# Search over biaxial strain in the (0001) plane for a target mean nearest-neighbour distance in AlGa3O6 (R3)

To find the biaxial strain in the (0001) plane at which the mean nearest-neighbour distance of AlGa3O6 (R3) comes to 1.917 Å within 0.002 Å, we ran r2SCAN calculations in VASP. The possible settings were 0, +1, +2 and +3 %, and runs were restricted to these.

The search began at 0 %. The result was 1.905 Å.
Because stretching a crystal usually moves its atoms apart and the last result was too low, the next setting followed directly: +1 %. Its run gave 1.917 Å.
This was within the tolerance, so the search ended after two runs.